Reaching a target lattice parameter a in Ga2O3 (R-3c) through the share of Ga replaced by Al

The task is to find the share of Ga replaced by Al that gives Ga2O3 (R-3c) a lattice parameter a of 4.91 Å within 0.01 Å. Each run is a SevenNet-l3i5+D3(BJ) calculation in SevenNet 0.13.0. Runs are restricted to the following settings: 0, 25, 50, 75 and 100 %.

A first calculation at 75 % returns 4.84 Å. Too low, and one result says nothing about the direction. The next run, at 25 %, gives 4.97 Å. A linear estimate from the last two points puts the target near 48 %. The closest setting that can be run is 50 %, and it gives 4.91 Å. With this result inside the tolerance, the search is complete after three runs.